We want the pressure at which GaB5As2N4 (P3m1) has a lattice parameter c of 21.382 Å, to within 0.100 Å, and we find it with GFN1-xTB calculations in tblite 0.8.0. Results can be obtained for 0, 2, 4 and 8 GPa and nothing in between.

At 0 GPa, the first calculation comes out at 22.758 Å. The value so far is too high. Since pressure usually shortens the lattice parameters, the next setting to try is 2 GPa, which gives 21.905 Å. On a straight line through the last two points, the target sits at about 3.2 GPa. The closest setting available is 4 GPa, with a result of 21.370 Å. This meets the target of 21.382 Å within the tolerance, so no further runs are needed. In all, the search took three runs.